AgCl (rock salt): electron affinity controlled by thickness of a film with (001) faces

The aim was to find the thickness of a film with (001) faces for which the electron affinity of AgCl (rock salt) equals 5.07 eV within 0.01 eV. All runs used LDA in GPAW. All structures used here were relaxed beforehand with r2SCAN. Calculations are available only at the following settings: 5.4, 10.9, 16.3 and 21.8 Å.

The first setting, 16.3 Å, gives a value of 5.05 eV. This lies below the target. A second run at 10.9 Å, needed to determine the direction of change, yields 5.02 eV. The last step went in the wrong direction, so the next run was made on the other side, at 21.8 Å. It gives 5.07 eV. The target is thus met at 21.8 Å, where the calculation gives 5.07 eV.

The following table gathers the runs described above, arranged in the order in which they were made.

| thickness (Å) | electron affinity (eV) |
|---|---|
| 16.3 | 5.05 |
| 10.9 | 5.02 |
| 21.8 | 5.07 |